## Locating a crystal with a given minimum optical phonon frequency among crystals of space group Pmn2_1

Which of 9 crystals of space group Pmn2_1 has a minimum optical phonon frequency of 16.65 cm⁻¹, to within 2.00 cm⁻¹? The minimum optical phonon frequency is calculated for one candidate at a time, with rVV10 in the unnamed plane-wave code.

From previous calculations we already know the volume per atom of each candidate. These values are collected in the following table.

| candidate | volume per atom (Å³) |
|---|---|
| GeSnS2 | 24.1 |
| WSe2 | 22.0 |
| WMoO6 | 12.9 |
| MoTeSe | 24.9 |
| GeSnTe2 | 32.0 |
| SnO | 19.7 |
| GeSnSe2 | 26.9 |
| Ge2BrN | 20.2 |
| GeSnO2 | 18.7 |

Among crystals of space group Pmn2_1, a larger volume per atom has mostly gone with a lower minimum optical phonon frequency in earlier results. This helps us decide which candidate to try. We start with WMoO6. Its minimum optical phonon frequency is calculated to be 42.49 cm⁻¹. To bring the value down, we pick a crystal with a larger volume per atom: GeSnO2, at 18.7 Å³. This gives 30.79 cm⁻¹. From a straight line through the two most recent results, we need a volume per atom of about 25.7 Å³. MoTeSe, with 24.9 Å³, is the closest of the remaining candidates and gives 15.83 cm⁻¹. That is within the tolerance, so the search ends here after three runs.